# Defect formation energy of platinum vacancies: locating a target value

Task: find, among 9 platinum vacancies, a crystal whose defect formation energy is 1.76 eV (tolerance 0.08 eV). Method: PBE, program: unnamed code, one candidate per run.

From earlier calculations, the outward shift of the neighbours of every candidate is known. The values are:

```
candidate	crystal structure	defect	mean outward shift of neighbours (Å)
BaSrPt2Sb6	Amm2	Pt vacancy (site 1 of 2), cell of 29 atoms	0.00
Al5NiPt2Ru2	P4mm	Pt vacancy (next to 8 Al, 5 Pt and 1 Ru), cell of 39 atoms	-0.04
Cu3AgPt	R3m	Pt vacancy, cell of 34 atoms	-0.05
PdPtSiGe	Pmc2_1	Pt vacancy, cell of 31 atoms	-0.09
Pt4Se7S	–	Pt vacancy (site 3 of 3), sheet, cell of 23 atoms	-0.09
TiPtSn	half-Heusler	Pt vacancy, cell of 23 atoms	-0.10
NiPtSiGe	P2_1/m	Pt vacancy, cell of 31 atoms	-0.08
Cs2PtCl6	Fm-3m	Pt vacancy, cell of 35 atoms	-0.25
NiPtIr2Si4	Pm	Pt vacancy, cell of 31 atoms	-0.07
```

For platinum vacancies, earlier results indicate that the defect formation energy is mostly lower where the outward shift of the neighbours is larger. The choice of candidates follows this trend. First candidate: the Pt vacancy in Pt4Se7S, with 3.41 eV. Since the value exceeds the target, we move to a larger outward shift of the neighbours and take the Pt vacancy in BaSrPt2Sb6, whose outward shift of the neighbours is 0.00 Å. The result is 1.03 eV. Linear estimate: outward shift of the neighbours about −0.03 Å. Nearest remaining candidate: the Pt vacancy in Al5NiPt2Ru2, −0.04 Å. Result: 1.71 eV. This is the crystal that was looked for. The search took three runs.